There are 13 point defects in crystals that contain hafnium to choose from, and the one wanted has a change in volume per atom of -2.85 %, to within 0.10 %. Its change in volume per atom is found by calculations with PBE+D3(BJ) in VASP 6.6.1, done for one candidate after another.

The following table shows the distance to the site's neighbours of the candidates, which is known from earlier calculations.

| candidate | crystal structure | defect | mean distance to neighbours (Å) |
|---|---|---|---|
| HfSnSe3S | P3m1 | 8.33% Br | 2.80 |
| Hf2TiSe3S3 | P3m1 | 16.7% As | 2.58 |
| ZrHf3Se5S3 | P3m1 | Bi-doped, cell of 36 atoms | 2.81 |
| HfSeS | Cm | 16.7% N | 2.05 |
| ZrHf2Se4S2 | P3m1 | As-doped, cell of 36 atoms | 2.66 |
| Hf2NbTe4S2 | P3m1 | Se-doped, cell of 36 atoms | 2.65 |
| HfPt2Te3Se3 | P3m1 | Sn-doped, cell of 36 atoms | 2.95 |
| Hf2TeSe3 | P3m1 | As-doped, cell of 24 atoms | 2.64 |
| HfSn4Se3S7 | Cm | P-doped, cell of 30 atoms | 2.61 |
| ZrHf3Se3S5 | Pm | I-doped, cell of 24 atoms | 2.93 |
| ZrHfSe4 | P2_1/m | 4.17% P | 2.53 |
| HfSn3Se8 | P2/m | S-doped, cell of 24 atoms | 2.61 |
| ZrHfTeS3 | P3m1 | 16.7% As | 2.75 |

Previous results for point defects in crystals that contain hafnium indicate that the change in volume per atom is mostly larger where the distance to the site's neighbours is larger. This relation guided the search. The first calculation is for HfSnSe3S with 8.33% Br and gives -0.11 %. Since the result is above the target, a crystal with a smaller distance to the site's neighbours is chosen next. This is ZrHfSe4 with 4.17% P, whose distance to the site's neighbours is 2.53 Å, and it gives -1.38 %. This is too high, so the next candidate has a smaller distance to the site's neighbours: HfSeS with 16.7% N, with 2.05 Å. It gives -2.90 %. This result is close enough to the target of -2.85 %, so the search ends with this crystal after three runs.